Which of 12 crystals of space group Amm2 has a mean nearest-neighbour distance of 2.352 Å, to within 0.020 Å? The mean nearest-neighbour distance is calculated with SevenNet-l3i5 in SevenNet, one candidate at a time. Known in advance for every candidate is its mean atomic mass, given here.

| candidate | mean atomic mass (u) |
|---|---|
| Ba2CaZrHf2O9 | 60 |
| Co2NiPt | 93 |
| Pd2Pt4Ge3 | 135 |
| CaTi2PbSO5 | 46 |
| MgZnCd2O4 | 47 |
| KNb2BiO6 | 53 |
| ZrHfGe2O6 | 51 |
| Ba2SrTi3O9 | 43 |
| Pd4Pt2Si3 | 100 |
| In4AsP3 | 78 |
| Cr3Fe3Ge2 | 59 |
| Ni3PdPt2Si3 | 84 |

Earlier results suggest a rule for crystals of space group Amm2. Those with a higher mean atomic mass mostly show a larger mean nearest-neighbour distance, and the next candidate is picked accordingly.

First candidate: Pd4Pt2Si3. It gives 2.466 Å. Above the target, so the search moves to a lower mean atomic mass. Ni3PdPt2Si3, with 84 u, gives 2.363 Å. This crystal is the one sought. The search is complete after two runs.